Searching crystals of space group R3 for a target minimum optical phonon frequency

We have 12 crystals of space group R3 and want one whose minimum optical phonon frequency is 168.5 cm⁻¹, give or take 4.0 cm⁻¹. The minimum optical phonon frequency is calculated with r2SCAN+D3(BJ) in the unnamed code, one candidate at a time.

From previous calculations we know the volume per atom for every candidate. Here they are:

```
candidate	volume per atom (Å³)
ScGaIn2O6	11.570
AlGa4InP6	20.871
Hf3SeS5	22.894
Ti3Te5Se	26.297
Ti3SeS5	19.560
YAl3O6	9.505
Ti2AlCuO6	9.678
Sn3SeS5	23.592
Nb3SeS5	19.744
Mg2HfSiO6	9.826
Zr3Te5Se	30.093
Zn2SiGeSe6	21.848
```

We lean on earlier results for crystals of space group R3, in which a larger volume per atom mostly goes together with a lower minimum optical phonon frequency.

1. The first candidate is Ti2AlCuO6, and it gives 89.8 cm⁻¹.
2. The result is below the target, so the next pick has a smaller volume per atom. That is YAl3O6, with 9.505 Å³, and it gives 165.9 cm⁻¹.

This crystal meets the target of 168.5 cm⁻¹, which completes the search.